Selection by minimum optical phonon frequency within crystals with the half-Heusler structure

Which of 13 crystals with the half-Heusler structure has a minimum optical phonon frequency of 181 cm⁻¹, to within 6 cm⁻¹? To answer this, candidates are calculated one after another with LDA, using GPAW. Earlier calculations give the following values of the mean nearest-neighbour distance for the candidates.

```
candidate  mean nearest-neighbour distance (Å)
HfNiGe                                  2.4841
NiRuSi                                  2.3441
ZrCoP                                   2.4223
TaFeSb                                  2.5256
HfRhAs                                  2.5873
AlGaAu                                  2.5902
ZrRuSb                                  2.6917
LiHgP                                   2.6023
LuPtSb                                  2.7673
YGaPb                                   2.9158
CsKO                                    2.8511
LaPtBi                                  2.9497
PbClF                                   2.7692
```

The choice among the candidates draws on earlier results for crystals with the half-Heusler structure, in which those with a larger mean nearest-neighbour distance mostly have a lower minimum optical phonon frequency.

The search started from AlGaAu, for which the calculated minimum optical phonon frequency is 169 cm⁻¹. Because the result is too low, a candidate with a smaller mean nearest-neighbour distance followed, namely HfRhAs with 2.5873 Å. The calculated value is 182 cm⁻¹. The result matches the target of 181 cm⁻¹, so this is the crystal that was looked for.